For Cu2HgSnSe4 (I-42m), at which share of Se replaced by S does the mean nearest-neighbour distance come to 2.409 Å within 0.003 Å? This is settled by HSE06 calculations in VASP. Runs can only be done at 0, 25, 50, 75 and 100 %. Nothing in between is available.

First run at 75 %: 2.388 Å.

Too low so far. A second run at 100 % is needed to see which way to move. Result: 2.377 Å.

The last two runs, joined by a straight line, point to roughly 27 %. Running at 25 %, the nearest available, gives 2.418 Å.

By a linear estimate the target sits at about 41 %, so the next run is at the nearest available setting, 50 %. Result: 2.411 Å.

That is near enough to 2.409 Å. Search finished after four runs.